To find the biaxial strain in the (001) plane that brings the density of SiGeO4 (Cmmm) to 5.326 g/cm³ (tolerance 0.020 g/cm³), we ran a series of rigid-ion Morse calculations in LAMMPS. Within this study, runs can be made at -3, -1.5, 0, +1.5 and +3 % and at no other setting.

Our initial setting of +1.5 % gives 5.041 g/cm³. At this stage the result was too low. It is known that stretching a crystal usually lowers its density, so −1.5 % was chosen next, giving 5.237 g/cm³. A straight line through the last two runs reaches the target at about −2.9 %. The nearest available setting, −3 %, gives 5.332 g/cm³. The result agrees with the target of 5.326 g/cm³ within the tolerance, so the search stopped here.

The runs described above are listed below in the order in which they were performed.

| strain (%) | density (g/cm³) |
|---|---|
| 1.5 | 5.041 |
| −1.5 | 5.237 |
| −3 | 5.332 |